## Choosing the share of Ta replaced by Zr to tune the lattice parameter a of TaSi3C4 (P3m1)

We searched for the share of Ta replaced by Zr that brings the lattice parameter a of TaSi3C4 (P3m1) to 3.17 Å within 0.01 Å, using SevenNet-l3i5 in SevenNet 0.13.0. We can run at 0, 33.3, 66.7 and 100 % and at no other setting.

At 100 %, the starting value is 3.20 Å.

With the first run at an extreme setting and its value too high, the search can only continue to one side. 33.3 % gives 3.17 Å.

That matches 3.17 Å within tolerance, so the search stops here, after two runs.